Calculations with Vashishta, run in LAMMPS, were set up to find the shear strain between [001] and [110] at which the mean nearest-neighbour distance of SiC (zinc blende) reached 1.8675 Å, give or take 0.0010 Å. Only a fixed set of settings was available for the simulations: 0, +1.8, +3.6 and +5.4 %.

The search began at 0 %, which gave 1.8872 Å.
Since the first run, at one end of the settings, had landed too high, the remaining candidates all lay on one side of it. The calculation at +3.6 % followed and returned 1.8733 Å.
Fitting a straight line to the last two runs gave an estimate of about +5.1 %. The closest available setting was +5.4 %, and it yielded 1.8670 Å.
That was close enough to 1.8675 Å, and the search ended after three runs.